# Searching crystals that contain tin for a target band gap

Among 14 crystals that contain tin, we look for a crystal whose band gap equals 1.805 eV within 0.100 eV. Each candidate is calculated in turn with PW91 in ABINIT. Before these calculations, the crystal structures are relaxed with PBEsol. For every candidate, the mean atomic mass is already known and appears in the following table.

<table>
<tr><th>candidate</th><th>structure</th><th>mean atomic mass (u)</th></tr>
<tr><td>HfSnO4</td><td>Cmmm</td><td>60</td></tr>
<tr><td>SnPbO3</td><td>P4mm</td><td>75</td></tr>
<tr><td>CoNi2Sn</td><td>Heusler</td><td>74</td></tr>
<tr><td>ZnSnO3</td><td>R3c</td><td>46</td></tr>
<tr><td>Si2GeSn</td><td>Pmm2</td><td>62</td></tr>
<tr><td>Ni2AuSn</td><td>Heusler</td><td>108</td></tr>
<tr><td>Ti2SnO6</td><td>C222</td><td>34</td></tr>
<tr><td>ZnSnTe2</td><td>P-4m2</td><td>110</td></tr>
<tr><td>SnPbTeSe</td><td>P2/m</td><td>133</td></tr>
<tr><td>SnSiO4</td><td>F-43m</td><td>35</td></tr>
<tr><td>SnO2</td><td>P3_121</td><td>50</td></tr>
<tr><td>HfTiSn2O6</td><td>P4/mmm</td><td>56</td></tr>
<tr><td>TiSnPb2O6</td><td>Pmm2</td><td>68</td></tr>
<tr><td>Ni2PdSn</td><td>Heusler</td><td>86</td></tr>
</table>

In earlier results for crystals that contain tin, the band gap is mostly smaller where the mean atomic mass is higher. This guides which candidate we examine next.

For SnPbTeSe, the first candidate, we obtain a band gap of 0.000 eV.

Since the result is too low, the next candidate has a lower mean atomic mass. For SnPbO3 (75 u), we obtain 1.239 eV.

The straight line through the last two results meets the target at a mean atomic mass of about 49 u, so SnO2, with 50 u, comes next. It gives 1.843 eV.

This crystal is the one sought, and the search ends.